We look for a crystal with a maximum zone-centre phonon frequency without LO shift of 159.8 cm⁻¹, give or take 10.0 cm⁻¹, among 14 crystals of two elements. The maximum zone-centre phonon frequency without LO shift is computed for one candidate after another, with RPBE in SIESTA.

The table below lists the volume per atom for each candidate, taken from earlier calculations.

<table>
<tr><th>candidate</th><th>volume per atom (Å³)</th></tr>
<tr><td>VF2 (rutile)</td><td>13.4</td></tr>
<tr><td>RhW (P4/mmm)</td><td>15.1</td></tr>
<tr><td>RuSi (CsCl type)</td><td>12.9</td></tr>
<tr><td>Si3Sn (P-3m1)</td><td>24.6</td></tr>
<tr><td>NbP (I4_1md)</td><td>16.3</td></tr>
<tr><td>GaAs (zinc blende)</td><td>25.2</td></tr>
<tr><td>Al3Cu (C2/m)</td><td>15.3</td></tr>
<tr><td>CdTe (zinc blende)</td><td>38.5</td></tr>
<tr><td>HfN (rock salt)</td><td>12.0</td></tr>
<tr><td>Pt3W (I4/mmm)</td><td>15.7</td></tr>
<tr><td>RuMo (P4/mmm)</td><td>15.1</td></tr>
<tr><td>Al2Pt (antifluorite)</td><td>18.0</td></tr>
<tr><td>GaBi (zinc blende)</td><td>35.5</td></tr>
<tr><td>BN (wurtzite)</td><td>6.0</td></tr>
</table>

In earlier results for crystals of two elements, the ones whose volume per atom is larger mostly have a maximum zone-centre phonon frequency without LO shift that is lower, so the volume per atom is a useful guide here.

1. The search begins with RuMo. Its maximum zone-centre phonon frequency without LO shift is 203.3 cm⁻¹.
2. Being too high, this points towards a larger volume per atom. The candidate NbP, with a volume per atom of 16.3 Å³, gives 378.8 cm⁻¹.
3. With NbP, the result went the wrong way despite the rule of thumb. The volume per atom is not the whole story, but we continue. Being too high, this points towards a larger volume per atom. The candidate GaAs, with a volume per atom of 25.2 Å³, gives 248.3 cm⁻¹.
4. The result is too high, so the next volume per atom should be larger. GaBi has 35.5 Å³. It gives 162.1 cm⁻¹.

So this is the one, and no further candidates need checking.